**Adjusting the pressure to set the volume per atom of SiO2 (P4_12_12)**

We want to find the pressure at which SiO2 (P4_12_12) has a volume per atom of 12.44 Å³, give or take 0.20 Å³. The runs use PBEsol in the unnamed plane-wave code. Keep in mind that calculations can be run only at 0, 1.5, 3 and 6 GPa, so the answer has to be one of these settings.

At 0 GPa, the first calculation gives 14.80 Å³.

The result so far is too high, and pressure lowers the volume per atom. On that basis the search continues with 3 GPa, which returns 12.53 Å³.

Since this is within the tolerance, we stop here.